# Formation energy across crystals that contain sodium: finding a match to the target

The question is which of 12 crystals that contain sodium has a formation energy of -1.374 eV/atom, within 0.100 eV/atom. The formation energy is calculated for one candidate at a time with MACE-MPA-0 in MACE 0.3.16. The candidates and their volumes per atom, as obtained in earlier calculations, are as follows:

```
candidate       structure  volume per atom (Å³)
Na2Li2Ta3NbO12         R3                 11.77
Na6SeC              P-6m2                 23.34
NaInO              P4_222                 22.09
NaBiO2               P4mm                 16.63
Na2CdSiO4          C222_1                 14.80
Na2AlGaSi4O12          C2                 10.69
NaLuZr2O6           Fm-3m                 14.11
NaBiS2               Fdd2                 24.54
NaSr2AsCl2          P-6m2                 30.39
Na2IrO3              C2/m                 11.85
NaCuO2               C2/m                 12.32
CsNaAu2            P4/mmm                 31.93
```

In earlier results for crystals that contain sodium, those with a larger volume per atom have mostly had a higher formation energy as well, and this guides the choice here.

1. Starting with CsNaAu2, the calculation gives -0.261 eV/atom.
2. The result is too high, so a crystal whose volume per atom is smaller comes next. That is NaBiS2 (24.54 Å³), which gives -0.742 eV/atom.
3. Following a linear estimate based on the last two results, a volume per atom near 14.83 Å³ should hit the target. Among the candidates left, Na2CdSiO4 (14.80 Å³) is nearest and gives -2.160 eV/atom.
4. A linear estimate from the last two results points to a volume per atom of roughly 20.20 Å³. The nearest remaining crystal is NaInO (22.09 Å³), and its result is -0.821 eV/atom.
5. Drawing a straight line through the two most recent results suggests a volume per atom near 19.08 Å³, so the next candidate is NaBiO2, with 16.63 Å³, which yields -1.366 eV/atom.

Since this meets the target value -1.374 eV/atom, the search is finished.